At which biaxial strain in the (0001) plane does the density of CdPbI4 (P3m1) come to 5.719 g/cm³, within 0.010 g/cm³? This is determined below with PBE+D3(BJ) in the unnamed plane-wave code. The settings considered here are restricted to 0, +1.2, +2.4 and +3.6 %.

A first calculation at 0 % gives 5.957 g/cm³. It is known that stretching a crystal usually lowers its density. With the current value too high, the calculation was therefore repeated at +2.4 %, which yielded 5.795 g/cm³. From a straight line through the two most recent results, the target is expected at about +3.5 %. The run is made at +3.6 %, the nearest available setting, and gives 5.724 g/cm³. The result is therefore sufficiently close to the target of 5.719 g/cm³, and no further runs were needed.